## Search among crystals that contain zinc for a target effective electron mass

This report tracks a search among 11 crystals that contain zinc for an effective electron mass of 1.73 mₑ within 0.04 mₑ, using PBEsol in VASP, one candidate per run. Relaxation of the structures was done earlier, with PBE.

Earlier calculations have already provided the minimum direct gap of every candidate:

| candidate | minimum direct gap (eV) |
|---|---|
| MgZn2CdO4 (P-42m) | 0.720 |
| MgZr4ZnO10 (Amm2) | 4.348 |
| MgZnCdO3 (P3m1) | 0.444 |
| Li2ZnSnSe4 (I-4) | 1.421 |
| Zn2GeSnO6 (R3) | 1.140 |
| MgZn5Pb2Te8 (P3m1) | 1.070 |
| MgZn2Se3 (Pmm2) | 1.391 |
| Zn6Te2SeS3 (P31m) | 0.562 |
| MgZn3CdS5 (R3m) | 1.453 |
| CaZnPt3O8 (R3m) | 1.360 |
| ZnCdP4 (F222) | 1.517 |

In earlier results for crystals that contain zinc, the effective electron mass is mostly larger where the minimum direct gap is larger. This is used to pick candidates. We start with MgZn3CdS5. Its effective electron mass comes out as 0.16 mₑ. The result is below the target, so the next candidate has a larger minimum direct gap. MgZr4ZnO10, at 4.348 eV, gives 1.75 mₑ. This is the crystal that was looked for, and the search ends.